## Tuning the mean nearest-neighbour distance of TaWO4 (Cmmm) by changing the thickness of a film with (100) faces

Our goal was a mean nearest-neighbour distance of 1.9465 Å, within 0.0003 Å, for TaWO4 (Cmmm). The question was which thickness of a film with (100) faces gave this, and we found out by calculation with PET-MAD-S 1.6 in UPET 0.3.1. We restricted ourselves to 3.5, 7, 10.5 and 14 Å, because no calculations could be carried out at any other setting.

We started at 14 Å and got 1.9655 Å.

We had started at one end of the range, and the result there was already too high. Because no setting lay further out on that side, the search could only continue in the other direction. The next run used 7 Å and returned 1.9470 Å.

The last step went the right way but not far enough. We moved further, to 3.5 Å, and got 1.9463 Å.

That was close enough, and the search ended here.